### Finding the biaxial strain in the (001) plane that gives In4As3P (Pmm2) the wanted mean nearest-neighbour distance

For In4As3P (Pmm2), I searched for the biaxial strain in the (001) plane that gives a mean nearest-neighbour distance of 2.5845 Å, within 0.0020 Å. The runs used PET-MAD-S 1.6 in UPET. I can only run it at -2.4, -1.2, 0, +1.2 and +2.4 %.

Starting at 0 %, I got 2.6015 Å.

The current value is too high. The relevant fact here is that stretching a crystal usually moves its atoms apart. Following it, the next setting is -2.4 %. That run gives 2.5847 Å. This one is within the tolerance. The search is finished.